Calculations at the PBE level with Quantum ESPRESSO were used to find the strain along [100] under uniaxial stress for which the mean nearest-neighbour distance of K2AgBi (Cmcm) equals 3.21 Å to within 0.01 Å. No runs are possible at settings other than -1.5, -0.75, 0, +0.75 and +1.5 %.

The first calculation, performed at 0 %, yielded 3.24 Å. The value obtained so far was too high. Since stretching a crystal usually moves its atoms apart, the search moved to -1.5 %, which gave 3.21 Å. The deviation from the target of 3.21 Å is smaller than the tolerance, and the search was stopped at this point.